# Energy above the bulk among sheets that contain iodine

Among 10 sheets that contain iodine, a crystal with an energy above the bulk within 0.01 J/m² of 0.23 J/m² is sought. Each candidate is calculated in turn with PET-MAD-S 1.6+D3(BJ), using UPET. Values of the mean nearest-neighbour distance for all candidates were available from earlier calculations and are collected below.

| candidate | form | mean nearest-neighbour distance (Å) |
|---|---|---|
| BiSbS2I2 | single layer | 2.7340 |
| MgZnI4 | 2 layers | 2.8603 |
| KYI2F2 | 3 layers | 2.6258 |
| BiSbI6 | 2 layers | 3.0372 |
| CdI2 | 4 layers | 2.9929 |
| Tl2Pt4Bi3I3 | 2 layers | 2.7503 |
| CuI | 2 layers | 2.5802 |
| BiI3 | 3 layers | 3.0832 |
| Be2PI | 2 layers | 2.1858 |
| SnPb3I8 | 2 layers | 3.2183 |

For sheets that contain iodine, earlier results indicate that the energy above the bulk is mostly lower where the mean nearest-neighbour distance is larger. The choice of candidates follows this.

For the first candidate, KYI2F2, the energy above the bulk comes out as 0.65 J/m². This is too high, so a crystal with a larger mean nearest-neighbour distance is next: SnPb3I8, with a mean nearest-neighbour distance of 3.2183 Å. It gives 0.18 J/m². From a straight line through the two latest results, the target corresponds to a mean nearest-neighbour distance of roughly 3.1553 Å. Among the remaining crystals, BiI3 (3.0832 Å) is closest. Its result is 0.20 J/m². A linear estimate from the last two results places the target near a mean nearest-neighbour distance of 2.8806 Å. The closest remaining candidate is MgZnI4, at 2.8603 Å, with 0.23 J/m². This crystal meets the target of 0.23 J/m² within the tolerance, and the search stops.